We want to find the isotropic strain at which Ti (hcp) has a pressure of 6.6 GPa, give or take 0.4 GPa. To get there, we run r2SCAN in the unnamed code. Keep in mind that the choices are -3, -2.5, -2, -1.5, -1 and -0.5 %. We can't do a run at any other setting.

At -0.5 %, the result is 1.8 GPa.

We know that compressing the lattice raises the pressure. With the current value too low, the sensible next step is -1 %, and that gives 3.7 GPa.

Good direction, so we keep going to -1.5 %, which gives 5.7 GPa.

The last step helped but fell short. Going on to -2 %, we get 7.8 GPa.

We end up between -2 % and -1.5 %, two adjacent settings whose results straddle 6.6 GPa. Neither is close enough. If we pick the nearer, that's -1.5 % at 5.7 GPa, and a straight line between the two results crosses the target at around -1.71 %.